### Exercise: choosing from crystals of space group Pnnm by density

Using PBE in VASP, we calculated the density of one candidate at a time, looking among 12 crystals of space group Pnnm for a value of 4.42 g/cm³ within 0.30 g/cm³.

The known mean atomic mass of each candidate is given below.

```
candidate	mean atomic mass (u)
Pb2B	142
Mg2I	59
SnP2	60
Ge	73
SiSb2	91
Re2Sb	165
Sr2I	101
AlN	20
Sn2F	85
In2Sb	117
InSb2	119
Hg2Pd	169
```

Earlier data on crystals of space group Pnnm showed a higher mean atomic mass mostly paired with a higher density. The next candidate was chosen with this in mind.

We began with Mg2I and obtained 2.82 g/cm³. Since the value was below the target, the search moved to a higher mean atomic mass with Ge, at 73 u, which gave 4.31 g/cm³. This crystal fell within the tolerance, so the search was complete after two runs.